**Search for the biaxial strain in the (001) plane at which CdPb3S4 (Pmmm) reaches a set volume per atom**

Using SevenNet with SevenNet-0, I determine at which biaxial strain in the (001) plane the volume per atom of CdPb3S4 (Pmmm) is 25.85 Å³, to within 0.04 Å³. I can run the calculations only at the following settings: -1, 0, +1 and +2 %.

I start at 0 %. The result is 25.52 Å³. So far the value is too low. It is known that stretching a crystal usually gives it more volume. I therefore choose +2 % as the next setting and obtain 26.12 Å³.

I estimate the target at about +1.1 % with a straight line through the previous two runs. Running at +1 %, the nearest setting, I obtain 25.82 Å³. That meets the target of 25.85 Å³ within the tolerance, and the search ends after three runs.

Below, the runs described in this protocol are given in the order in which I made them.

| strain (%) | volume per atom (Å³) |
|---|---|
| 0 | 25.52 |
| 2 | 26.12 |
| 1 | 25.82 |